The goal is a density of 6.46 g/cm³ for ZnCdSnO4 (Imma), give or take 0.01 g/cm³. The question is what strain along [100] under uniaxial stress gets there. We use MACE-MPA-0 calculations in MACE 0.3.16 to find out. Runs were possible at a fixed set of settings only. These were -4.5, -3, -1.5 and 0 %.

At −3 %, the calculation gives 6.50 g/cm³. The search tries −1.5 % next and gets 6.46 g/cm³. The reason for this choice is simple. The value was too high, and stretching a crystal usually lowers its density. The value is within the tolerance. No further runs are needed.